## Screening crystals of space group R3m for a target maximum zone-centre phonon frequency without LO shift

I want to find, among 14 crystals of space group R3m, one with a maximum zone-centre phonon frequency without LO shift of 749.35 cm⁻¹, within 20.00 cm⁻¹. I compute the candidates one after another with PBE in GPAW 26.7.0. The mean atomic mass is already known for each candidate:

| candidate | mean atomic mass (u) |
|---|---|
| TiGe2SnO6 | 40.8 |
| TiSiC2 | 25.0 |
| GeSnTe2 | 111.6 |
| GaAlSb2 | 85.1 |
| In2TeC | 92.3 |
| AgSbS2 | 73.4 |
| CdSiN2 | 42.1 |
| GeSnS2 | 63.9 |
| GeSnSe2 | 87.3 |
| CsLaNF | 76.2 |
| GeTe | 100.1 |
| LiGaSe2 | 58.7 |
| ZnCdO2 | 52.4 |
| AlInAsP | 61.9 |

I guide the choice by a trend seen in earlier results for crystals of space group R3m: those with a higher mean atomic mass mostly have a lower maximum zone-centre phonon frequency without LO shift.

I begin with AlInAsP and obtain a maximum zone-centre phonon frequency without LO shift of 364.51 cm⁻¹.

Too low. The next candidate has a lower mean atomic mass: TiSiC2 (25.0 u). The result is 739.09 cm⁻¹.

This is the crystal sought. The search is complete.